Target: a Debye temperature of 345.49 K (within 10.00 K) for In4BP5 (Cm). The share of In replaced by Al is varied and each setting is calculated with SevenNet-0 in SevenNet. The entries for this crystal cover 25, 50, 75 and 100 % and no other settings.

The search begins at 100 % with a result of 492.09 K. A value above the target at the end of the range leaves only one direction open. The run with 50 % comes next and gives 348.43 K. This value is close enough to 345.49 K, so no further runs are needed. Total: two runs.